Target surface energy: a search among films with (10-11) faces

Which of the 8 films with (10-11) faces has a surface energy of 1.06 J/m², to within 0.04 J/m²? The surface energy is calculated for one candidate at a time with EAM in LAMMPS.

Earlier calculations give the following values of mean nearest-neighbour distance for the candidates.

```
candidate      crystal structure    film  mean nearest-neighbour distance (Å)
Ag(10-11)               P6_3/mmc   9.0 Å                                 2.86
Mg(10-11)                   R-3m  11.0 Å                                 3.14
Ag2Pd7(10-11)              P-31m  10.6 Å                                 2.70
Ni3Au2(10-11)               R-3m   7.0 Å                                 2.51
Ag6Au7(10-11)               R-3m  13.9 Å                                 2.73
Fe3Ni2(10-11)               R-3m   9.9 Å                                 2.41
Al(10-11)               P6_3/mmc   7.8 Å                                 2.79
Zr(10-11)                    hcp  12.1 Å                                 3.16
```

The search draws on a trend seen in earlier results for films with (10-11) faces, where a larger mean nearest-neighbour distance mostly comes with a lower surface energy. The calculation for Ag(10-11), the first candidate, yields a surface energy of 0.68 J/m². Since the value is too low, Ag6Au7(10-11) is tried next because of its smaller mean nearest-neighbour distance of 2.73 Å. Its result is 0.90 J/m². A straight line through the last two results puts the target at a mean nearest-neighbour distance of about 2.64 Å. Of the remaining candidates, Ag2Pd7(10-11) comes closest (2.70 Å), and it gives 1.58 J/m². After three runs, the workflow stops without finding a suitable crystal. The rule that guided the search, taken together with the values obtained, places the required mean nearest-neighbour distance between 2.70 Å and 2.73 Å. No untried candidate lies within that interval. The nearest value came from Ag6Au7(10-11), with 0.90 J/m².